The goal is to find the pressure that gives TiNbO4 (P-4m2) a lattice parameter a of 3.477 Å, within 0.002 Å. Calculations with PET-OMat-S in UPET 0.3.1 are used for this. We were limited to runs at 0, 2.5, 5 and 7.5 GPa.

The first calculation is at 0 GPa. The result is 3.497 Å.

So far the result is too high. Since pressure usually shortens the lattice parameters, the next setting should be 5 GPa. The run with 5 GPa gives 3.476 Å.

The result matches 3.477 Å within the tolerance. So the search stops after two runs.